BeTe (zinc blende): the pressure required for a prescribed density

The aim was to find the pressure that brings the density of BeTe (zinc blende) to 5.143 g/cm³, within a tolerance of 0.020 g/cm³, on the basis of PET-OMat-S calculations carried out in UPET. Runs can be carried out only at 0, 2, 4 and 6 GPa, with no intermediate settings.

Starting at 0 GPa, we obtain 4.986 g/cm³.

So far the value is too low. It is known that pressure raises the density, and the search therefore continues with 2 GPa, for which we obtain 5.157 g/cm³.

This agrees with the target of 5.143 g/cm³ within the tolerance, and the search therefore ends here.